This study identifies, by calculation, the strain along [001] under uniaxial stress required for the mean nearest-neighbour distance of Ta2O5 (Cmmm) to equal 1.9652 Å within 0.0010 Å. All runs use PBE as implemented in Quantum ESPRESSO 7.5. No settings other than 0, +1.5, +3 and +4.5 % were included in the calculations.

A first run is performed at 0 % and gives 1.9489 Å. The present value is too low. Because stretching a crystal usually moves its atoms apart, the appropriate next setting is +3 %, and this yields 1.9627 Å. The last step went the right way but stopped short of the target, so +4.5 % is tried next, returning 1.9697 Å. The target of 1.9652 Å is bracketed by the neighbouring settings +3 % and +4.5 %, but both results lie outside the tolerance. The best available setting is +3 %, which gives 1.9627 Å, and a straight-line interpolation puts the target at approximately +3.5 %.

The runs are tabulated below in the order in which they were made.

| strain (%) | mean nearest-neighbour distance (Å) |
|---|---|
| 0 | 1.9489 |
| 3 | 1.9627 |
| 4.5 | 1.9697 |